For ZrHfSi2O8 (I-4m2), the pressure was sought at which the lattice parameter a equalled 6.5607 Å to within 0.0100 Å. All runs used PBEsol in VASP. Runs were restricted to 0, 5, 10, 15 and 20 GPa.

At 0 GPa, the initial run yielded 6.5896 Å. Because pressure usually shortens the lattice parameters, and because the value so far was too high, the search continued with 5 GPa. This run gave 6.5368 Å. The search was closed with no setting inside the tolerance. Results for 0 GPa and 5 GPa, which were neighbours in the available set, lay on either side of 6.5607 Å. 5 GPa gave the closer value, 6.5368 Å. A straight-line fit between them reached the target at approximately 2.7 GPa.